Which biaxial strain in the (0001) plane gives Nb5MoC3N3 (P3m1) a mean nearest-neighbour distance of 2.1937 Å, within 0.0010 Å? To find out, we calculate the mean nearest-neighbour distance with SevenNet-l3i5 in SevenNet at several settings. We can carry out runs at -1.5, -0.75, 0, +0.75 and +1.5 % and at no other settings.

Our first calculation is made at 0 %. It gives 2.2046 Å. So far the value is too high. Physics gives a clear hint here: stretching a crystal usually moves its atoms apart. Following that hint, we move to -0.75 % and obtain 2.1992 Å. A straight line through the last two runs reaches the target at about -1.51 %. The nearest setting available is -1.5 %, which gives 2.1937 Å. This result lies within the tolerance, which completes the search.